**Finding the pressure that gives Si3Ge (P3m1) a chosen lattice parameter c**

Using Quantum ESPRESSO with PBEsol, we search for the pressure at which Si3Ge (P3m1) reaches a lattice parameter c of 6.3345 Å, within 0.0020 Å. Calculations are available only at the following settings: 0, 0.5, 1 and 2 GPa.

At 0 GPa, the first calculation gives 6.3776 Å. The value so far is too high. Since pressure usually shortens the lattice parameters, the next setting should lie on the side this indicates, so we try 0.5 GPa. It gives 6.3660 Å. From a straight line through the two most recent results, the target lies at about 1.86 GPa. So the next run is at 2 GPa, the nearest available setting. It gives 6.3331 Å. With this, the target of 6.3345 Å is met within the tolerance, and the search is complete.